Among 9 crystals of space group P3m1 that contain nitrogen, we look for one with a minimum direct gap of 3.9 eV, within 0.2 eV. Each candidate is calculated in turn, using HSE06@PBE in GPAW. The geometries used here come from an earlier relaxation with r2SCAN.

The mean atomic mass is already known for every candidate and is listed below.

```
candidate,mean atomic mass (u)
Ga3InN4,47.50
Al3GaB2N6,21.36
MgGeN2,31.24
GaIn4B3N8,42.09
Al5BN6,19.15
GaInN2,53.14
Al2BN3,17.80
Al2In3BN6,41.11
AlGa4InN6,42.06
```

Among crystals of space group P3m1 that contain nitrogen, a higher mean atomic mass has mostly gone together with a smaller minimum direct gap in earlier results, and we use this to choose.

We start with Al5BN6, whose minimum direct gap comes out as 5.6 eV. That is too high, so next we take a crystal with a higher mean atomic mass: MgGeN2, whose mean atomic mass is 31.24 u. It gives 1.5 eV. A straight line through the last two results puts the target at a mean atomic mass of about 24.16 u. Of the candidates left, Al3GaB2N6 comes nearest (21.36 u), and it gives 5.0 eV. There is no match, then. According to both the search rule and the results in hand, the crystal we want ought to have a mean atomic mass somewhere between 21.36 u and 31.24 u. None of the untried candidates lies between those values. Of everything computed, Al3GaB2N6 came closest, at 5.0 eV.